I sought the share of Cu replaced by Li at which the lattice parameter b of Cu2AuSn (Amm2) reaches 5.8582 Å within 0.0020 Å, using MACE-MPA-0 calculations in MACE 0.3.16. Calculations can be carried out only at the following settings: 0, 6.25, 12.5 and 25 %.

The first run, at 12.5 %, gave 5.8996 Å. The result is too high, but one point cannot show the direction of change, so I added a run at 0 %. This gave 5.8522 Å. The runs at 0 % and 12.5 % fall on either side of the target. I therefore tried 6.25 %, in between, and found 5.8570 Å. This is close enough to 5.8582 Å to fall within the tolerance, so no further runs were needed. From the runs performed, I estimate that exactly 5.8582 Å corresponds to about 6.43 %.